**Finding a crystal with a chosen transverse speed of sound among crystals that contain rhodium**

Here we search 12 crystals that contain rhodium for a transverse speed of sound of 3.38 km/s within 0.08 km/s. We run PBE calculations in the unnamed code, one candidate after the other. Before starting, it helps to look at what is already known. The volume per atom of each candidate has been calculated before and is given below.

```
candidate	structure	volume per atom (Å³)
AlRh	R-3m	14.26
Zn2RhRu	Heusler	13.82
AlRh	P3m1	14.51
Pt5Rh3	I4/mmm	15.04
RhRu3	P-6m2	13.85
AuRhSn2	P-3m1	21.29
TaRh3	Cu3Au type	14.74
AlRh	CsCl type	13.52
LiRh2Si2	P4/mbm	13.64
LaLuRh6B4	P6/mmm	13.47
Al2CoRh	P4/mmm	12.60
NiPtRh2Pb8	P422	23.12
```

Among crystals that contain rhodium, a larger volume per atom has mostly gone with a lower transverse speed of sound in earlier results. This tells us where to look first.

We begin with AlRh (P3m1), which gives 2.82 km/s. That is too low, so we turn to a crystal with a smaller volume per atom: Al2CoRh, with 12.60 Å³. It gives 3.88 km/s. Drawing a straight line through the two latest results, we expect the target at a volume per atom of about 13.50 Å³. We take AlRh (CsCl type), at 13.52 Å³, and obtain 3.38 km/s. This crystal meets the target of 3.38 km/s within the tolerance, so it is the one we were looking for. The search took three runs.